**Finding the strain along [110] under uniaxial stress that gives BN (zinc blende) a chosen mean nearest-neighbour distance**

The aim is to find the strain along [110] under uniaxial stress at which BN (zinc blende) has a mean nearest-neighbour distance of 1.548 Å, within 0.002 Å. The runs use PBE+D3(BJ) in VASP 6.6.1. The possible settings are -3, -2, -1 and 0 %. Values between them were not calculated.

The first run is made at 0 %. The result is 1.562 Å.

So far the value was too high. The search moved to -2 % because stretching a crystal usually moves its atoms apart. This run gave 1.545 Å.

Since the target lies between the values at -2 % and 0 %, the next setting is -1 %. It yields 1.553 Å.

Between the neighbouring settings -2 % and -1 %, the result crosses the target of 1.548 Å. Both results remain outside the tolerance. Of the two, -2 % comes closest, with 1.545 Å. By a straight line, the target would be reached at about -1.6 %.